# Finding the pressure that gives Hf2S (P6_3/mmc) a chosen mean nearest-neighbour distance

The task is to find the pressure at which the mean nearest-neighbour distance of Hf2S (P6_3/mmc) reaches 2.59 Å, within 0.01 Å. Calculations with PET-MAD-S 1.6 in UPET answer it. Settings are fixed in advance. They are 0, 4, 8 and 12 GPa, and runs are possible at these only.

The opening run uses 0 GPa. It yields 2.63 Å. The value so far is too high. It is known that pressure usually brings the atoms closer together. The next setting is therefore 8 GPa. It gives 2.57 Å.

A linear estimate from the last two runs points to about 5.3 GPa. The closest setting that can be used is 4 GPa. The result there is 2.60 Å. The result meets the target of 2.59 Å within the tolerance. The search stops after three runs.